This entry searches 10 crystals that contain cadmium for one with a band gap of 4.104 eV, within 0.090 eV. Candidates are calculated one by one with CAM-B3LYP in VASP 6.6.1. Geometries were not relaxed here. They were taken from a relaxation with r2SCAN. The mean atomic mass of each candidate is already known:

| candidate | structure | mean atomic mass (u) |
|---|---|---|
| Cd3HgTe2Se2 | P3m1 | 119 |
| CdHg5Te6 | P31m | 157 |
| Al4CdAs4Te | R3m | 65 |
| Zn2CdO3 | Cmc2_1 | 49 |
| Cd2GeSnAsP3 | P1 | 73 |
| ZnCd3Te2Se2 | P3m1 | 102 |
| ZnCd2O3 | Cmc2_1 | 56 |
| ZnCd5O6 | P31m | 60 |
| Al4CdAs4Se | R3m | 60 |
| CdO | wurtzite | 64 |

For crystals that contain cadmium, earlier results indicate that the band gap is mostly smaller where the mean atomic mass is higher. The search uses this to decide which candidate to try.

First candidate: Cd2GeSnAsP3, with 3.451 eV. The result is below the target. ZnCd2O3 has a lower mean atomic mass (56 u) and is tried next. It gives 4.322 eV. Too high. Next is a crystal with a higher mean atomic mass, CdO at 64 u. Result: 3.951 eV. Too low. Next is a crystal with a lower mean atomic mass, ZnCd5O6 at 60 u. Result: 4.105 eV. This is the one that was looked for, with the target of 4.104 eV met.